The biaxial strain in the (100) plane at which the density of Ge2SnN4 (P2_1/m) reaches 5.575 g/cm³, within 0.006 g/cm³, was determined by calculations with PBEsol in VASP 6.6.1. Calculations are restricted to the settings -1.5, -1, -0.5 and 0 %, and no others can be run.

First, a run at 0 % was made, giving 5.535 g/cm³. It is known that stretching a crystal usually lowers its density. With the current value too low, the search was therefore moved to −0.5 %, where 5.564 g/cm³ was found. This moved toward the target but not far enough, and the next run was made further on, at −1 %. It gave 5.593 g/cm³. The target of 5.575 g/cm³ could not be met within the tolerance. It falls between the results for −1 % and −0.5 %, two neighbouring settings, and of these −0.5 % is closer, with 5.564 g/cm³. Interpolating linearly between the two results places the target at about −0.69 %.

A complete list of the runs is given below, in chronological order.

| strain (%) | density (g/cm³) |
|---|---|
| 0 | 5.535 |
| −0.5 | 5.564 |
| −1 | 5.593 |